Target: a volume per atom of 33.1 Å³ for PbS (rock salt), within 0.4 Å³. Setting varied: share of S replaced by Te. Method: PET-OMAD-S in UPET 0.3.1. Only the settings 0, 25, 50, 75 and 100 % can be used here, so any value in between has to be judged from these runs.

At 50 %, the result is 30.0 Å³. The value is below the target. With only one point we cannot tell the direction, so we try 100 %, which gives 33.4 Å³.

This falls inside the tolerance, so no further runs are needed. In total the search took two runs. An interpolation between the runs places an exact 33.1 Å³ at about 95.6 %.